# Candidates among crystals that contain cadmium for a required volume per atom

To find which of 10 crystals that contain cadmium has a volume per atom of 25.36 Å³ within 0.80 Å³, calculations with MS2 in VASP were carried out candidate by candidate.

Each candidate's mean atomic mass, known beforehand, is shown below.

| candidate | mean atomic mass (u) |
|---|---|
| CdAs2 (I4_122) | 87.42 |
| CdSnSe2 (P4/mmm) | 97.27 |
| Li2MgCd (Heusler) | 37.65 |
| Cd3Hg2Te5 (I-4m2) | 137.64 |
| CdO (rock salt) | 64.20 |
| CdNi2Ru (Heusler) | 82.72 |
| CdGeSe2 (P4/mmm) | 85.75 |
| CdBi2 (I4_122) | 176.79 |
| CdSe (wurtzite) | 95.69 |
| CdHgSeS (Pmm2) | 106.01 |

Among crystals that contain cadmium, a higher mean atomic mass has been found in earlier results to go mostly with a larger volume per atom, and the choice of candidates was guided accordingly. A value of 28.72 Å³ was obtained for the first candidate, CdSe. The target having been exceeded, CdGeSe2 was chosen for its lower mean atomic mass of 85.75 u. Its calculation gave 22.14 Å³. A straight line through the last two results places the target at a mean atomic mass of about 90.61 u. Of the remaining candidates, CdAs2 comes nearest (87.42 u), and it gave 24.93 Å³. This crystal was therefore identified as the one sought, after three runs.